**Setting the volume per atom of AlRu (CsCl type) by adjusting the share of Al replaced by Si**

Problem: at which share of Al replaced by Si does the volume per atom of AlRu (CsCl type) reach 12.763 Å³, within 0.040 Å³? I answer this with PBEsol calculations in VASP. I can only carry out calculations at 0, 33.3, 66.7 and 100 % and at no other setting.

Starting at 0 %, I get 13.180 Å³. Starting from the extreme setting gave a value that is too high, so I move inward to 33.3 %. The result is 12.789 Å³. This is within the tolerance, so the search ends here after two runs.